At which biaxial strain in the (0001) plane does the strain normal to the plane of VSnS4 (P3m1) reach -0.6 %, within 0.1 %? Calculations with PET-OMat-S+D3(BJ) in UPET 0.3.1 answer this. Only the settings -1, -0.5, +0.5 and +1 % are available for runs.

At -1 %, the first run yields 0.6 %. It is known that a crystal that is stretched in a plane usually gets thinner across it. As the value obtained so far is too high, the search moves to -0.5 %, and the result there is 0.3 %.

A linear estimate from the last two results places the target near +1.00 %, so the next run is at +1 %, the closest setting. It gives -0.6 %. This is within the tolerance of the target, so the search ends after three runs.